## What strain along [001] under uniaxial stress gives YNiSb (half-Heusler) the density we want?

We want the strain along [001] under uniaxial stress at which YNiSb (half-Heusler) has a density of 7.343 g/cm³, to within 0.010 g/cm³, and we find it with LDA calculations in CP2K. Only -1.5, 0, +1.5 and +3 % are available as settings for the runs.

The first run, at -1.5 %, gives 7.552 g/cm³.

The value so far is too high. Since stretching a crystal usually lowers its density, the next setting to try is +1.5 %, which gives 7.412 g/cm³.

On a straight line through the last two points, the target sits at about +3.0 %. The closest setting available is +3 %, with a result of 7.343 g/cm³.

That does it. At +3 %, the result of 7.343 g/cm³ meets the target of 7.343 g/cm³, after three runs.